Target: a density of 7.369 g/cm³ ± 0.020 g/cm³ for LuYO3 (R32). Setting varied: biaxial strain in the (11-20) plane. Method: SevenNet-0 in SevenNet. Runs are available only at -2, -1, 0, +1 and +2 %.

Run 1 at 0 %: 7.246 g/cm³. Because stretching a crystal usually lowers its density, a value that is too low calls for a move toward −2 %. That run gives 7.416 g/cm³. A straight line through the last two runs reaches the target at about −1.4 %. The nearest available setting, −1 %, gives 7.329 g/cm³. Between the adjacent settings −2 % and −1 % the result crosses 7.369 g/cm³, yet neither run is within the tolerance. Of the two, −1 % is closer, giving 7.329 g/cm³. A linear estimate puts the crossing at about −1.5 %.